**A target maximum zone-centre phonon frequency without LO shift among crystals of space group P3m1**

This search covers 15 crystals of space group P3m1. The goal is a maximum zone-centre phonon frequency without LO shift of 243.1 cm⁻¹, within 30.0 cm⁻¹. Each candidate is calculated in turn with SevenNet-l3i5+D3(BJ) in SevenNet. The mean atomic mass is already known for each candidate. It is listed below.

\begin{tabular}{lr}
\hline
candidate & mean atomic mass (u) \\
\hline
Zr2SeS3 & 59.6 \\
MgZnSe2 & 61.9 \\
Sn4SeS7 & 64.9 \\
HfSiC2 & 57.6 \\
Si5PbC6 & 35.0 \\
Ca2I3Br & 90.1 \\
Zn2Cd5HgSe8 & 95.3 \\
Zn3In2Te6 & 108.3 \\
Hf4SeS7 & 84.8 \\
AlCuNCl & 35.0 \\
GeSeS & 61.2 \\
HgPb2I6 & 152.9 \\
MgCd3Te2Se2 & 96.8 \\
LaYO3 & 55.2 \\
BeCd3Te2Se2 & 94.9 \\
\hline
\end{tabular}

Candidates are chosen with one trend in mind. In earlier results for crystals of space group P3m1, those with a higher mean atomic mass mostly show a lower maximum zone-centre phonon frequency without LO shift.

For LaYO3, the first candidate, the maximum zone-centre phonon frequency without LO shift is 482.9 cm⁻¹.

The last result is too high. A higher mean atomic mass should help, so Hf4SeS7 (84.8 u) is calculated. It gives 353.2 cm⁻¹.

A straight line through the last two results puts the target at a mean atomic mass of about 109.9 u. Of the crystals left, Zn3In2Te6 comes nearest, with 108.3 u. It gives 187.9 cm⁻¹.

From a straight line through the last two results, the mean atomic mass should be about 100.5 u. MgCd3Te2Se2, with 96.8 u, is the nearest one left. It gives 252.9 cm⁻¹.

This crystal meets the target. No further candidates were checked.